Question: which of 11 crystals that contain carbon has a transverse speed of sound of 5.0 km/s, within 0.1 km/s? The transverse speed of sound is calculated one candidate at a time with PBEsol in the unnamed plane-wave code.

The table lists the mean atomic mass, known beforehand, for each candidate.

| candidate | structure | mean atomic mass (u) |
|---|---|---|
| TaV2MoC4 | C2/m | 53.35 |
| NbWC | R3m | 96.25 |
| Zr2HfC2N | P3m1 | 66.49 |
| WGeC2 | R3m | 70.12 |
| Si4GeC5 | I-4 | 24.50 |
| HfCrCN | P4/mmm | 64.13 |
| Zr2PC | P-3m1 | 56.36 |
| SiCN2 | Pmn2_1 | 17.03 |
| Si6GeSn3C2 | P3 | 51.77 |
| Ta2W3C5 | P-6m2 | 97.35 |
| HfTiC | Cmmm | 79.46 |

The choice of candidates follows a trend seen earlier for crystals that contain carbon. Those with a higher mean atomic mass mostly have a lower transverse speed of sound. Run 1, HfTiC: 3.5 km/s. Too low, so a crystal with a lower mean atomic mass is next: Si6GeSn3C2 (mean atomic mass 51.77 u). It gives 3.6 km/s. To bring the value up, Si4GeC5 is chosen for its lower mean atomic mass (24.50 u). Result: 6.8 km/s. The search ended without a match. Based on the results so far and the search rule, the wanted crystal should have a mean atomic mass between 24.50 u and 51.77 u, but none of the untried candidates falls in that range. The closest result was that of Si6GeSn3C2, at 3.6 km/s.